At which share of N replaced by C does the lattice parameter b of Sc2AlN3 (P2/m) reach 3.050 Å, within 0.001 Å? Calculations with LDA in CP2K answer this. Runs are available only at 0, 4.17, 8.33 and 16.67 %.

The run at 8.33 % comes first and gives 3.062 Å. Since the value is too high and its trend unknown, the next run goes to 16.67 % and gives 3.069 Å. The direction was wrong. On the other side, at 4.17 %, the result is 3.059 Å. The last step went the right way but not far enough, so the next run is at 0 %. It gives 3.050 Å. This lies within the tolerance of the target, so the search ends.